The question is this. At what biaxial strain in the (001) plane does the density of SrCaTiMnO6 (Pmmm) reach 4.977 g/cm³, within 0.010 g/cm³? We answer it with PBEsol calculations in Quantum ESPRESSO 7.5. The available settings are -1.5, -0.75, 0, +0.75 and +1.5 %. No others can be run.

We start at 0 %. The result is 4.921 g/cm³. The result so far is too low. Physics gives a guide here: stretching a crystal usually lowers its density. Following it, we choose -1.5 % and obtain 5.021 g/cm³.

From the last two runs, a linear estimate gives roughly -0.84 %. The closest setting we can use is -0.75 %. There the value is 4.971 g/cm³. This meets the target of 4.977 g/cm³. We stop here.